This entry records a search among 9 crystals of three elements for an effective electron mass of 0.184 mₑ, within 0.030 mₑ. I run v2-sregTM in VASP for one candidate at a time. I used structures relaxed with HSE06 as input for these calculations. From earlier calculations I already have the band gap for every candidate, listed below.

| candidate | band gap (eV) |
|---|---|
| CaPb2O5 (C2/c) | 0.639 |
| CaCu2Se2 (P-3m1) | 0.902 |
| CaSn2O5 (C2/c) | 1.907 |
| TiSiO4 (F-43m) | 4.383 |
| Y2C3N6 (C2/m) | 2.448 |
| CaSi2O5 (C2/c) | 5.196 |
| CaCu2Te2 (P-3m1) | 1.181 |
| CaCu2S2 (P-3m1) | 1.267 |
| Ga2In3P5 (I-4m2) | 1.170 |

I rely on a trend seen in earlier results for crystals of three elements: those with a larger band gap mostly have a larger effective electron mass.

For Y2C3N6, the first candidate, I get 0.791 mₑ. That is too high, so I take a crystal with a smaller band gap: CaCu2S2, with 1.267 eV. It gives 0.203 mₑ. This is the crystal I was looking for.